### Density of CsSrCl3 (Cm) as a function of share of Cl replaced by Br

Search for the share of Cl replaced by Br that brings the density of CsSrCl3 (Cm) to 3.26 g/cm³, within 0.03 g/cm³. The values are calculated with PBEsol in GPAW 26.7.0. The calculations can be done at 0, 33.3, 66.7 and 100 % and at no other setting.

First run: 0 %, giving 3.07 g/cm³. A value that is too low at an end setting leaves one direction open. The search takes that direction. 66.7 % gives 3.51 g/cm³. By a linear estimate the target lies near 29 %. The nearest setting available is 33.3 %. Result: 3.27 g/cm³. The tolerance is met. The search stops here.